# Finding a target mean nearest-neighbour distance among crystals that contain aluminium

I looked for a crystal with a mean nearest-neighbour distance of 2.61 Å, within 0.03 Å, among 12 crystals that contain aluminium, working through them one at a time with LDA in Quantum ESPRESSO.

Below is a table of the candidates with their mean atomic mass, known in advance.

| candidate | structure | mean atomic mass (u) |
|---|---|---|
| Al2GaSbAs2 | P3m1 | 65.9 |
| AlGaSbAs | Pmm2 | 73.3 |
| Y6AlGaC2 | Fm-3m | 65.4 |
| Al2CdS4 | I-4 | 42.1 |
| Al2GaN3 | P-3m1 | 27.6 |
| Al3Pt2 | P-3m1 | 94.2 |
| AlCuAgPt | P4/mmm | 98.4 |
| La2AlRuO6 | Fm-3m | 50.2 |
| VAlFeCo | F-43m | 48.2 |
| AlBN2 | R3m | 16.5 |
| YAlGaN3 | Cm | 37.9 |
| YSc2AlN4 | Pmmm | 32.7 |

Among crystals that contain aluminium, a higher mean atomic mass has mostly gone with a larger mean nearest-neighbour distance in earlier results, which helped decide which candidate to try.

My first choice was VAlFeCo, and its mean nearest-neighbour distance turned out to be 2.43 Å. Since the result was below the target, I moved to Y6AlGaC2, with a higher mean atomic mass of 65.4 u, and got 2.59 Å. That makes this crystal the one being looked for, and the search stops here.